Goal: find one of 11 crystals that contain selenium with a density of 6.0 g/cm³, within 0.1 g/cm³. Candidates are calculated one by one with PET-OMAD-S in UPET.

For all candidates, the mean atomic mass is known in advance:

```
candidate           mean atomic mass (u)
Hg5Te2Se2S (R3m)                  144.82
Mg2Pb2Te3Se (Fmm2)                115.60
MgPb2TeSe2 (Immm)                 120.71
Hf2Si2SeS (P4mm)                   87.36
Hg2PbSeS2 (I-4m2)                 125.25
ZnCd5SeS5 (P2)                     72.23
Ge2BiSb3Se8 (C222)                 96.52
Ge3SnSe4 (C2/m)                    81.56
Ge3TeSeS (P3m1)                    76.09
ZnCu2SiSe4 (I-42m)                 67.06
Mg3Cd2Se2S3 (R3m)                  55.19
```

In earlier results for crystals that contain selenium, the mean atomic mass and the density mostly rise together. A higher mean atomic mass points to a higher density. This guides the search.

First candidate: ZnCu2SiSe4. Result: 5.4 g/cm³.

Below the target, so we move to a higher mean atomic mass. Ge3TeSeS has 76.09 u and gives 5.6 g/cm³.

By a straight line through the last two points, the target lies at a mean atomic mass near 94.15 u. We pick Ge2BiSb3Se8, with 96.52 u. It gives 6.2 g/cm³.

Linear estimate: a mean atomic mass of about 89.71 u. Nearest remaining candidate: Hf2Si2SeS (87.36 u). Result: 8.6 g/cm³.

Hf2Si2SeS goes the wrong way. The mean atomic mass alone does not decide the result. We continue. Since the value is too high, a candidate with a lower mean atomic mass is chosen next. This is Ge3SnSe4, whose mean atomic mass is 81.56 u, and its result is 6.0 g/cm³.

The search is complete. This is the crystal it was looking for.